Out of 10 films with (11-20) faces, which has an electron affinity of 4.705 eV, within 0.090 eV? I computed candidates one after another with rVV10 in VASP. The structures were relaxed with PBEsol beforehand.

The band gap of every candidate is already known from previous calculations:

| candidate | crystal structure | film | band gap (eV) |
|---|---|---|---|
| In2CS(11-20) | P3m1 | 7.6 Å | 0.4 |
| In2SbP(11-20) | – | 9 Å, Sb at the surface | 0.8 |
| YAlInN3(11-20) | P3m1 | 9.7 Å | 0.5 |
| RbLaS2(11-20) | R-3m | 8.5 Å | 2.5 |
| MgS2(11-20) | R-3m | 5.9 Å | 1.1 |
| CuCl(11-20) | wurtzite | 7.5 Å | 1.3 |
| LiTaO3(11-20) | R3c | 5.1 Å | 3.8 |
| GaAuTeSe(11-20) | R3m | 8.6 Å | 0.8 |
| Zn3Hg2S5(11-20) | R3m | 7.8 Å | 1.4 |
| BaPbS2(11-20) | R-3m | 8.7 Å | 1.9 |

Earlier results for films with (11-20) faces show that a larger band gap mostly goes with a smaller electron affinity, which guides the choice here.

The first candidate is YAlInN3(11-20), with an electron affinity of 3.501 eV. Too low. A smaller band gap should help, so the next candidate is In2CS(11-20), with a band gap of 0.4 eV. It gives 4.662 eV. That is the one, so no further candidates need to be checked.